The goal is a band gap of 2.60 eV, within 0.10 eV. The candidates are 14 crystals that contain boron. We compute them one by one using LDA in GPAW. Before these calculations, the crystal structures had been relaxed. The method for that was rev-vdW-DF2. Each candidate comes with a known mean atomic mass. The table shows these values.

\begin{tabular}{lrr}
\hline
candidate & structure & mean atomic mass (u) \\
\hline
B2SbN & P-6m2 & 39.35 \\
AlB5N6 & Amm2 & 13.76 \\
AlBPN & P3m1 & 20.69 \\
AlBN2 & Pmm2 & 16.45 \\
Al3B5N8 & C2 & 15.44 \\
AlB2N3 & P-6m2 & 15.10 \\
B2SbN3 & P-6m2 & 30.90 \\
AlB2N3 & Cm & 15.10 \\
BP & P6\_3/mmc & 20.89 \\
B5SbN6 & Cm & 21.65 \\
YGaBN3 & Cmcm & 35.24 \\
GaBSbN3 & P3m1 & 40.72 \\
AlB2P3 & Cmcm & 23.59 \\
AlBN2 & Pmmn & 16.45 \\
\hline
\end{tabular}

Earlier results for crystals that contain boron show a trend. Those with a higher mean atomic mass mostly have a smaller band gap. We use this to guide the choice.

First up is Al3B5N8, which gives 2.87 eV. The result is too high, so the next mean atomic mass should be higher. AlBN2 (Pmm2) has 16.45 u. It gives 2.67 eV. That is close enough to the target. This crystal is the one, and it took two runs to find.